Searching among crystals that contain tin for a prescribed mean nearest-neighbour distance

There are 12 crystals that contain tin to choose from, and the aim is a mean nearest-neighbour distance of 2.511 Å, within 0.040 Å. Each candidate's mean nearest-neighbour distance is computed separately at the PET-OMat-S level in UPET. Each candidate's mean atomic mass is known from the outset and appears in the table that follows.

| candidate | structure | mean atomic mass (u) |
|---|---|---|
| CsSnI3 | P4/mbm | 126.5 |
| Cu2HgSnS4 | I-4 | 71.8 |
| Ba2RuSnO6 | P4/mmm | 59.0 |
| SiGe2Sn3N8 | Cm | 45.8 |
| Ge3Sn2C3 | P3m1 | 61.4 |
| BaAu2Sn2 | P4/nmm | 153.7 |
| GeSnTeSe | P4/mmm | 99.5 |
| Sn2PbTe2Se | P3m1 | 129.8 |
| LiTlSnSb2 | P-4m2 | 114.7 |
| InAu6Sn | Fm-3m | 176.9 |
| Ag2HgSnSe2S2 | Cm | 94.6 |
| Si3Ge8SnPb2 | Cm | 85.6 |

For crystals that contain tin, previous results indicate that the mean nearest-neighbour distance tends to be larger when the mean atomic mass is higher. This tendency informs which candidate is tried.

1. The calculation for SiGe2Sn3N8, the first candidate, yields 1.981 Å.
2. The next candidate, Ag2HgSnSe2S2, has a higher mean atomic mass, namely 94.6 u, since the last result was too low. Its value is 2.539 Å.

This is the crystal that was sought, and the search ends after two runs.